At which share of O replaced by N does the lattice parameter a of KTaO3 (cubic perovskite) come to 3.9996 Å? The answer is found by calculations with PBEsol in the unnamed plane-wave code. A deviation of up to 0.0010 Å is accepted. Calculations are restricted to the settings 0, 4.17, 8.33 and 16.67 %.

At 0 %, the first run gives 3.9853 Å. An extreme setting was used first. Its result is too low. This leaves the settings on one side only. The workflow selects 4.17 % from them and obtains 3.9928 Å. Fitting a straight line to the last two runs gives an estimate of 8.0 %. The run is made at 8.33 %, the nearest available setting. The result is 4.0003 Å. The target of 3.9996 Å is reached within the tolerance. The search stops after three runs.